At which share of Hf replaced by V does the lattice parameter a of Hf4CN (Cmmm) come to 7.4765 Å, within 0.0200 Å? We answer this with PET-OMat-S calculations in UPET 0.3.1. We can run the calculation at 0, 6.25, 12.5 and 25 %, and at no other setting.

First run: at 0 %, the value is 7.5812 Å. An extreme setting was tried first. The value there is too high. Only one direction is left open. Setting 12.5 % is run next. It yields 7.3593 Å. The linear estimate from the last two runs is about 5.9 %. We run the nearest setting, 6.25 %. The result is 7.4802 Å. That lies within the tolerance. The search took three runs.